## Finding the biaxial strain in the (001) plane that gives SiGe2 (I4_1/amd) the wanted band gap

Problem: at which biaxial strain in the (001) plane does the band gap of SiGe2 (I4_1/amd) reach 1.039 eV, to within 0.020 eV? We answer this with LAK calculations in VASP. Keep in mind that calculations are available only at 0, +1, +2 and +3 %, so the answer has to be one of these settings.

The first run, at +3 %, gives 0.594 eV. A value that is too low at an extreme setting leaves only one direction open. Accordingly, +2 % was examined next, and it gave 0.749 eV. Drawing a straight line through the last two results, we expect the target at about +0.1 %. The nearest setting we can use is 0 %, and it gives 1.042 eV. This meets the target of 1.039 eV within the tolerance, so no further runs are needed.

All runs discussed so far are collected below in the order in which they were made.

```
strain (%)  band gap (eV)
3                   0.594
2                   0.749
0                   1.042
```